This work finds, by PBEsol calculations with the unnamed plane-wave code, the biaxial strain in the (0001) plane for which the volume per atom of CoPtO2 (R-3m) equals 10.45 Å³ to within 0.03 Å³. We considered exclusively the values -1.2, 0, +1.2 and +2.4 %.

Starting from -1.2 %, the result is 9.91 Å³. At this stage the result is too low. It is known that stretching a crystal usually gives it more volume. The search therefore moves to 0 %, which yields 10.09 Å³. The linear estimate from the last two runs is about +2.4 %. At +2.4 %, nearest to it, the result is 10.45 Å³. Since this matches the target of 10.45 Å³ within the tolerance, no further runs are needed.